Among 14 crystals of three elements, the one with a transverse speed of sound of 1.48 km/s, within 0.10 km/s, is sought. The transverse speed of sound is calculated with PET-OMat-S in UPET 0.3.1 for one candidate at a time.

The candidates are listed below together with their mean atomic mass, which is known beforehand.

```
candidate         mean atomic mass (u)
NaGaS2 (I-42d)                    39.2
MnGeS2 (C2/m)                     47.9
Si4PbC5 (I-4)                     38.0
Si4GeSn5 (Imm2)                   77.9
Zn3SeS2 (Imm2)                    56.5
Al2Cu3Ag (P3m1)                   58.7
In6FeOs (Pmn2_1)                 116.9
MgTiPt2 (P4/mmm)                 115.6
La3ScBr3 (Pm-3m)                 100.2
FeRuSi4 (P4/mmm)                  44.9
Al4SbAs3 (Pm-3m)                  56.8
MgMn3Te4 (P-43m)                  87.4
Hg4SeS3 (Pmm2)                   122.2
InPd2Sb (Pmn2_1)                 112.4
```

In earlier results for crystals of three elements, the transverse speed of sound is mostly lower when the mean atomic mass is higher. The selection of candidates is based on this.

1. As the first candidate, Al2Cu3Ag is calculated, and its transverse speed of sound comes out as 1.65 km/s.
2. This result is above the target, so a crystal with a higher mean atomic mass is taken next: Si4GeSn5, whose mean atomic mass is 77.9 u. It gives 2.71 km/s.
3. The result for Si4GeSn5 moved away from the target, contrary to the rule of thumb, which shows that the mean atomic mass is not the only factor. The search is continued. A higher mean atomic mass is sought in the next candidate because the last result lies above the target. This leads to MgTiPt2, with 115.6 u, which gives 2.02 km/s.
4. A higher mean atomic mass is sought in the next candidate because the last result lies above the target. This leads to Hg4SeS3, with 122.2 u, which gives 1.51 km/s.

The search ends here, since this crystal reaches the target of 1.48 km/s within the tolerance after four runs.